The strain along [010] under uniaxial stress at which W3MoSe4S4 (Pm) has a uniaxial stress of -2.6 GPa (tolerance 0.3 GPa) is determined from a series of PET-MAD-S 1.6+D3(BJ) calculations with UPET. Calculations are available only at -1.5, -0.75, +0.75 and +1.5 %.

An initial calculation at +1.5 % gives 3.2 GPa. The result is too high. The next setting, +0.75 %, was taken on the side indicated by the fact that more stretching needs more tensile stress. It gave 1.7 GPa. By a linear estimate from the two latest runs, the target lies at about -1.40 %. The run is made at -1.5 %, the nearest possible setting, and gives -2.8 GPa. The deviation from the target -2.6 GPa is within the tolerance, so the search stops here.

All runs described above are listed below in the order in which they were carried out.

\begin{tabular}{lr}
\hline
strain (\%) & uniaxial stress (GPa) \\
\hline
1.5 & 3.2 \\
0.75 & 1.7 \\
-1.5 & -2.8 \\
\hline
\end{tabular}